We seek the biaxial strain in the (11-20) plane that brings the volume per atom of HfTaNi6 (P-6m2) to 12.441 Å³. The tolerance is 0.020 Å³. Calculations use PBEsol in SIESTA. Calculations are available only at -1, 0, +1 and +2 %.

A first run at 0 % yields 12.100 Å³.

The current result is too low. It is known that stretching a crystal usually gives it more volume. The search therefore moves to +1 %, which gives 12.261 Å³.

The last two runs suggest, by a straight line, about +2.1 %. The closest setting we can use is +2 %. It yields 12.429 Å³.

This value is close enough to 12.441 Å³. The search is complete after three runs.